Calculations (PBE, Quantum ESPRESSO 7.5) are used to find at which biaxial strain in the (111) plane the density of CoSi (P2_13) equals 6.506 g/cm³, to within 0.010 g/cm³. The available settings are limited to 0, +0.8, +1.6 and +2.4 %.

Starting at 0 %, a value of 6.649 g/cm³ is found. Because stretching a crystal usually lowers its density, and the value obtained so far is too high, the search was moved to +0.8 %. This run gave 6.580 g/cm³. By a straight line through the two latest results, the target lies at about +1.66 %. The run at +1.6 %, nearest to it, gives 6.512 g/cm³. This meets the target of 6.506 g/cm³ within the tolerance. No further runs were made.